**ZnPtSn2 (P-3m1): choice of thickness of a film with (10-10) faces for a target mean nearest-neighbour distance**

Question: which thickness of a film with (10-10) faces brings the mean nearest-neighbour distance of ZnPtSn2 (P-3m1) to 2.6682 Å, within 0.0010 Å? Method: PBE in VASP. The settings that can be computed are 3.8, 7.6, 11.4 and 15.2 Å.

Starting at 15.2 Å gives a value of 2.6764 Å. The first run sat at the edge of the available settings. It came out too high. Settings on only one side are left to try. The run with 7.6 Å gives 2.6659 Å. Since the target falls between the values at 7.6 Å and 15.2 Å, the next setting is 11.4 Å. It gives 2.6683 Å. The result meets the target within the tolerance. No further runs are needed.